### Finding the biaxial strain in the (001) plane at which YTaO4 (P2/c) reaches a set volume per atom

The question is at which biaxial strain in the (001) plane the volume per atom of YTaO4 (P2/c) comes to 12.234 Å³, within 0.030 Å³. The runs use PET-OMat-S in UPET 0.3.1. Calculations can be done at -3.6, -2.4, -1.2 and 0 % and at no other setting.

Run 1 is at 0 %. It gives 12.614 Å³. Result so far: too high. From physics, stretching a crystal usually gives it more volume. The search therefore continues with −2.4 %, which gives 12.217 Å³.

This is close enough. The search stops. Interpolation between the runs puts exactly 12.234 Å³ at about −2.30 %.